At what biaxial strain in the (001) plane does the strain normal to the plane of ZnAu (CsCl type) reach -2.030 %, to within 0.400 %? This question is addressed here by calculations with AM05 in SIESTA. The set of settings at which calculations were possible is limited to -2, -1, +1 and +2 %.

A first run is made at +2 %, giving -3.304 %. The value obtained so far is too low. Since a crystal that is stretched in a plane usually gets thinner across it, the next run uses +1 %, which gives -1.777 %. Since this agrees with the target of -2.030 % to within the tolerance, the search concludes after two runs. An interpolation between the runs places the exact value of -2.030 % at approximately +1.17 %.